We look for the biaxial strain in the (11-20) plane at which NbCrCN (P3m1) has a mean nearest-neighbour distance of 2.1134 Å, within 0.0007 Å, and run PBE calculations in VASP to find it. Runs exist only at the following settings: 0, +1, +2 and +3 %.

Starting at +1 %, the calculation gives 2.1085 Å. The current value is too low, and stretching a crystal usually moves its atoms apart. The search therefore continues with +2 %, where it finds 2.1131 Å. With this result inside the tolerance, the search is complete.